**A target minimum direct gap among crystals of space group P4_32_12**

Which of 9 crystals of space group P4_32_12 reaches a minimum direct gap of 5.42 eV, within 0.20 eV? We answer this with PBEsol in VASP 6.6.1, calculating one candidate at a time. The table below lists the mean atomic mass of each candidate, which is already known.

```
candidate  mean atomic mass (u)
Cu2S                         53
TeO2                         53
CdP2                         58
ZnP2                         42
CO2                          15
Ba3Sn2                      130
HgP2                         88
Na2Zn2O3                     32
Ba3Si2                       94
```

Earlier results for crystals of space group P4_32_12 show that those with a higher mean atomic mass mostly have a smaller minimum direct gap. This guides the choice among the candidates.

1. For Cu2S, the first candidate, the calculation yields 0.97 eV.
2. To raise the value, the next candidate is CO2, with a lower mean atomic mass of 15 u. It gives 6.65 eV.
3. A linear estimate from the last two results places the target near a mean atomic mass of 23 u. The closest remaining candidate is Na2Zn2O3, at 32 u, which yields 1.26 eV.

The search ends without a match. The results so far and the rule that guides the search indicate that the wanted crystal should have a mean atomic mass between 15 u and 32 u, but no untried candidate falls in that range. The closest result is that of CO2, at 6.65 eV.